### Tuning the minimum direct gap of TiGeO4 (Cmmm) by biaxial strain in the (100) plane

Calculations with B3LYP in VASP are used to find the biaxial strain in the (100) plane that brings the minimum direct gap of TiGeO4 (Cmmm) to 2.983 eV, within 0.010 eV. The structures entering these calculations are those obtained earlier by relaxation with PBE. Calculations can be done at -2, -1, 0, +1 and +2 % and at no other setting.

The first value, obtained at 0 %, is 3.047 eV. The result exceeds the target, and a single run gives no direction. A second run at −2 % yields 3.178 eV. A straight line through the last two runs reaches the target at about +1.0 %. The nearest setting available is +1 %, which gives 2.976 eV. This is within the tolerance, and the search ends.